The target is a mean nearest-neighbour distance of 2.593 Å for W3MoSi8 (C2/m), with a tolerance of 0.001 Å. The setting varied is the pressure. Each run uses PET-OMat-S in UPET. Calculations are available only at 0, 2.5, 5 and 10 GPa.

The first run is at 10 GPa. It gives 2.580 Å.

A result that is too low calls for a change of setting. The change is chosen because pressure usually brings the atoms closer together. 5 GPa is taken next. It yields 2.593 Å.

This value is close enough to the target. The search is complete.